The aim is to find, among 11 bismuth-doped crystals that contain germanium, a crystal whose change in volume per atom is 2.3 % within 0.3 %. We use MACE-MPA-0 in MACE 0.3.16 and calculate one candidate at a time. The distance to the site's neighbours of each candidate is known from previous calculations and is given in the table.

```
candidate  crystal structure                                                              defect  mean distance to neighbours (Å)
SiGe2SnO8               Cmm2                                          Bi-doped, cell of 24 atoms                             2.17
SiGe4Sn                 P2_1                                          Bi-doped, cell of 36 atoms                             2.73
SiGe6C                  P3m1                                          Bi-doped, cell of 32 atoms                             2.63
Ge3Sn3N8                 P-6                                          Bi-doped, cell of 28 atoms                             2.17
SiGe3O8                 Cmmm                                          Bi-doped, cell of 24 atoms                             2.11
SiGe2Sn                  R3m  Bi-doped, +3% biaxial strain in the (0001) plane, cell of 28 atoms                             2.74
Ru4SiGe3                  R3                                          Bi-doped, cell of 32 atoms                             2.64
Si3Ge2                  R-3m                                          Bi-doped, cell of 30 atoms                             2.68
Si3GeC2                I-4m2                                          Bi-doped, cell of 30 atoms                             2.30
GePbB2O6                 R-3                                          Bi-doped, cell of 40 atoms                             2.46
Si4Ge3C                 Amm2                                          Bi-doped, cell of 32 atoms                             2.60
```

Earlier work on bismuth-doped crystals that contain germanium shows that their changes in volume per atom mostly fall as their distances to the site's neighbours grow, so the distance to the site's neighbours of a candidate is a fair guide to its change in volume per atom.

Our first choice is Bi-doped Ru4SiGe3, with a result of 2.7 %. Too high, so we pick a larger distance to the site's neighbours. For Bi-doped SiGe4Sn, with 2.73 Å, we get 0.4 %. From the last two results, a linear estimate suggests a distance to the site's neighbours of about 2.66 Å. We take Bi-doped Si3Ge2, the nearest remaining crystal at 2.68 Å, and get 2.3 %. The search ends here, since this crystal is the one sought.